**A search of films that contain cadmium for a chosen band gap**

Which of 9 films that contain cadmium comes to a band gap of 1.1 eV, give or take 0.1 eV? To find out, LDA calculations in GPAW are run for one candidate at a time.

For each candidate the mean nearest-neighbour distance is already known from earlier calculations, and these values are collected in the following table.

```json
[
  {"candidate": "Cd2TeSe(11-20)", "crystal structure": "P3m1", "film": "4.4 Å", "mean nearest-neighbour distance (Å)": 2.573},
  {"candidate": "CdSe(110)", "crystal structure": "rock salt", "film": "9.9 Å", "mean nearest-neighbour distance (Å)": 2.697},
  {"candidate": "CdGeTe2(100)", "crystal structure": "–", "film": "12 Å, Cd at the surface", "mean nearest-neighbour distance (Å)": 2.854},
  {"candidate": "Cd3Te2S(10-10)", "crystal structure": "–", "film": "12 Å, S at the surface", "mean nearest-neighbour distance (Å)": 2.613},
  {"candidate": "CdS(001)", "crystal structure": "rock salt", "film": "16.2 Å", "mean nearest-neighbour distance (Å)": 2.635},
  {"candidate": "Cd3TeSe2(10-10)", "crystal structure": "–", "film": "11 Å, Te at the surface", "mean nearest-neighbour distance (Å)": 2.601},
  {"candidate": "CdF2(110)", "crystal structure": "fluorite", "film": "7.5 Å", "mean nearest-neighbour distance (Å)": 2.238},
  {"candidate": "LiCd(111)", "crystal structure": "Fd-3m", "film": "11.2 Å", "mean nearest-neighbour distance (Å)": 2.737},
  {"candidate": "CdHgTeS(11-20)", "crystal structure": "P3m1", "film": "8.7 Å", "mean nearest-neighbour distance (Å)": 2.526}
]
```

For films that contain cadmium, earlier calculations indicate that where the mean nearest-neighbour distance is larger, the band gap is mostly smaller. This trend steers the search.

Starting with Cd3TeSe2(10-10), the calculation gives 0.7 eV. To bring the result up, a crystal with a smaller mean nearest-neighbour distance is needed, and CdHgTeS(11-20), with a mean nearest-neighbour distance of 2.526 Å, gives 1.1 eV. This result lies within the tolerance, and the crystal is the one sought.